The goal is the biaxial strain in the (0001) plane at which Si3N4 (P31c) has a volume per atom of 11.05 Å³, to within 0.04 Å³. Each run uses PBE in VASP. Only -2.4, -1.2, 0, +1.2 and +2.4 % are open to calculation.

The first run, at 0 %, gives 10.68 Å³. The result is too low, and stretching a crystal usually gives it more volume. So +1.2 % is the next setting. It yields 10.87 Å³. A linear estimate from the last two points gives about +2.3 %. We run the closest available setting, +2.4 %, and get 11.06 Å³. At +2.4 % we have 11.06 Å³, close enough to 11.05 Å³. The search ends after three runs.